The task is to find, among 13 crystals of space group P4mm, a crystal whose formation energy is -0.410 eV/atom. A deviation of 0.070 eV/atom is allowed. The calculations use LDA in CP2K, one crystal after another. We already know the volume per atom of every candidate from earlier calculations. The values are as follows.

| candidate | volume per atom (Å³) |
|---|---|
| CsTi2PC | 23.06 |
| Ni4Te3Se | 18.61 |
| Al2CuAg | 14.51 |
| ZrTiSn2O6 | 12.95 |
| GeSnO2 | 14.87 |
| Ga2BiSb | 24.95 |
| Y2ScInN4 | 12.88 |
| AlInPI | 25.86 |
| Cd3SnTeSe3 | 24.02 |
| SnPbO3 | 13.27 |
| Mn2TeSe | 19.14 |
| Zn2HgAsP | 20.11 |
| In2BiSb | 28.11 |

What do earlier results tell us? For crystals of space group P4mm, the formation energy is mostly higher when the volume per atom is larger. We pick candidates with this in mind.

Start with ZrTiSn2O6. Its formation energy is -2.594 eV/atom.

This is too low. So we pick a crystal with a larger volume per atom: AlInPI, with 25.86 Å³. It gives -0.138 eV/atom.

A straight line through the last two results puts the target at a volume per atom of about 24.43 Å³. Of the crystals left, Cd3SnTeSe3 comes nearest, with 24.02 Å³. It gives -0.378 eV/atom.

This crystal is the one we were looking for.